Which of 17 crystals that contain tantalum has a formation energy of -0.7139 eV/atom, to within 0.0500 eV/atom? The formation energy is calculated with PET-MAD-S 1.6 in UPET, one candidate at a time. From earlier calculations, the candidates have the following values of mean nearest-neighbour distance.

```
candidate    structure  mean nearest-neighbour distance (Å)
Ti3Ta3Al2C4      P-3m1                                2.260
TaNb3Sb4          Pmm2                                2.799
TaWMo             Cmmm                                2.731
Ta2Si3Ge          P4mm                                2.665
Ta2Al5Cu        P4/mmm                                2.696
Ta2SiSnC4         P3m1                                2.028
Ta4MoC5           R-3m                                2.214
Ta2NbN3           Imm2                                2.212
Ta2W3MoN6         Amm2                                2.185
TaW               Imma                                2.770
Ta2VSi6           C222                                2.517
TaNbPd2           Pmma                                2.706
Ti2Ta2CN3         Pmm2                                2.134
Ta6PtRh         P4/mmm                                2.762
TaW5              P2/m                                2.741
Ti3TaSi4            Pm                                2.469
TaRe3Te4S4         R3m                                2.495
```

Earlier results for crystals that contain tantalum show that those with a larger mean nearest-neighbour distance mostly have a higher formation energy. This guides the choice here, though the rule is drawn from crystals that contain tantalum only.

First candidate: Ti2Ta2CN3. It gives -1.4321 eV/atom. Since the value is too low, Ta2VSi6 is chosen for its larger mean nearest-neighbour distance of 2.517 Å. Its result is -0.4466 eV/atom. A straight line through the last two results puts the target at a mean nearest-neighbour distance of about 2.413 Å. Of those left, Ti3TaSi4 comes nearest (2.469 Å) and gives -0.7379 eV/atom. Having found the crystal that meets the target, the search stops after three runs.